**The share of Cu replaced by Pt required for a given Debye temperature of Cu (fcc)**

The aim is to establish the share of Cu replaced by Pt for which the Debye temperature of Cu (fcc) lies within 4.00 K of 373.05 K. To this end, runs at several settings were made with PBEsol in GPAW 26.7.0. Calculations can be performed only at the following settings: 0, 25, 50 and 75 %.

The first run, at 75 %, gives 285.43 K. A value that is too low at the extreme setting used first confines the search to one side. Accordingly, the next run is made at 50 % and gives 293.33 K. The last step went in the right direction but not far enough. The next run, at 25 %, gives 312.86 K. The previous step was in the correct direction but insufficient. Continuing to 0 % gives 373.83 K. It agrees with the target of 373.05 K within the tolerance, which concludes the search. Interpolated between the runs, the exact target of 373.05 K lies at approximately 0.3 %.

All runs discussed in this entry are summarised in the table below, in chronological order.

| share replaced (%) | elastic Debye temperature (K) |
|---|---|
| 75 | 285.43 |
| 50 | 293.33 |
| 25 | 312.86 |
| 0 | 373.83 |